**Finding the biaxial strain in the (001) plane that gives Rb2PbO3 (Cmc2_1) a target band gap**

This section searches for the biaxial strain in the (001) plane at which Rb2PbO3 (Cmc2_1) has a band gap of 2.70 eV, within 0.01 eV. The runs use HSE06@PBE in GPAW. These calculations start from structures that had already been relaxed with PBE. Results are available for -3, -2, -1 and 0 %, and nowhere in between.

Starting at -1 % gives a value of 2.66 eV. The value is below the target. With only one run, the direction is not yet known, so 0 % is tried next and gives 2.61 eV. A linear estimate from the previous two runs gives about -1.8 %. Next comes -2 %, the nearest available setting, with 2.70 eV. That result is close enough to 2.70 eV, and the search stops after three runs.